The question addressed here is at which strain along [111] under uniaxial stress the minimum direct gap of SrTiO3 (cubic perovskite) reaches 2.12 eV, within 0.01 eV. It is answered by PBEsol calculations in Quantum ESPRESSO. The set of settings at which runs are possible is limited to 0, +0.8, +1.6 and +2.4 %.

The search begins at +0.8 %, where the value is 2.16 eV.

The value exceeds the target. Since one run does not indicate the direction of change, a second calculation is made at +2.4 %. It gives 2.08 eV.

A straight line through the last two runs reaches the target at about +1.60 %. The nearest available setting, +1.6 %, gives 2.13 eV.

With this result inside the tolerance, the search ends.